We look for the strain along a shortest lattice vector under uniaxial stress that gives HfSeS (single layer) a minimum direct gap of 0.64 eV, within 0.02 eV. Each run is an LDA calculation in GPAW. Pick the setting from this list: -1.6, -0.8, 0, +0.8 and +1.6 %. Other values cannot be run.

The first run is at 0 %. It gives 0.61 eV. Too low. With only one run, the direction is unknown. So we try +0.8 % next and get 0.70 eV. The target 0.64 eV lies between the results for 0 % and +0.8 %. These two settings are neighbours. Neither result is within the tolerance. The closest is 0 %, with 0.61 eV. A straight line between the two results reaches the target at about +0.27 %.